We search 12 crystals that contain sodium for one with a band gap of 3.86 eV, allowing 0.10 eV either way. Each candidate is calculated on its own, with mBJ in VASP 6.6.1. Keep in mind that the structures were first relaxed with r2SCAN, and only then were the values calculated with another method.

Here is the mean atomic mass of each candidate, which is already known:

| candidate | structure | mean atomic mass (u) |
|---|---|---|
| NaPb2BiO6 | P4mm | 74.24 |
| NaMgAlSe3 | C2/c | 51.87 |
| NaLaZrHfO6 | Cm | 52.76 |
| NaGeI3 | R3m | 95.26 |
| Na4HgAs2 | R-3m | 63.20 |
| Na2La2Si3O10 | I4/mmm | 33.41 |
| BaNaTiNbO6 | F-43m | 39.71 |
| BaNaHfBiO6 | P4/nmm | 64.38 |
| KNaH2Se2 | Pm | 37.01 |
| NaSn2BiO6 | P4mm | 56.54 |
| NaAg7O4 | R-3m | 70.17 |
| NaMgAs | P4/nmm | 40.74 |

To choose well, we use what earlier results show for crystals that contain sodium, namely that a higher mean atomic mass mostly comes with a smaller band gap. For NaSn2BiO6, the first one we try, the band gap is 2.74 eV. The value is below the target. We move to a lower mean atomic mass and pick BaNaTiNbO6, with 39.71 u, which gives 2.61 eV. BaNaTiNbO6 moved us away from the target, which the rule of thumb did not predict. This shows that the mean atomic mass is only part of the story. We continue the search. To bring the value up, we go to a crystal with a lower mean atomic mass: Na2La2Si3O10, at 33.41 u. This gives 3.92 eV. That is the crystal we wanted. The search ends here.